# Searching crystals that contain lutetium for a given volume per atom

Out of 13 crystals that contain lutetium, which one has a volume per atom of 24.662 Å³, within 0.500 Å³? We calculate volume per atom one candidate at a time with PBE in GPAW 26.7.0. The table below gives the mean atomic mass for all candidates, known in advance.

```
candidate   structure  mean atomic mass (u)
LuTe        NiAs type                   151
LuYO3            P3m1                    62
LuInAu2       Heusler                   171
LuOs2Si2       I4/mmm                   122
LaLuO3           P3m1                    72
LuCo6Ge6       P6/mmm                    74
LuAuGe         P6_3mc                   148
LuHg        CsCl type                   188
Lu2AgGe2       P4/mbm                   121
LuAl3      Cu3Au type                    64
LuTiH4         P4/mmm                    38
LuN         rock salt                    94
Lu2AlGaO6          R3                    54
```

Earlier results for crystals that contain lutetium show that those with a higher mean atomic mass mostly have a larger volume per atom. We can use that to guide the choice.

We begin with Lu2AlGaO6 and get a volume per atom of 11.158 Å³. Too low. Next is LuInAu2, whose mean atomic mass is higher at 171 u, and it gives 20.824 Å³. This is too low. A crystal with a higher mean atomic mass is next. This is LuHg, with a mean atomic mass of 188 u. It gives 24.521 Å³. This crystal fits, and the search ends after three runs.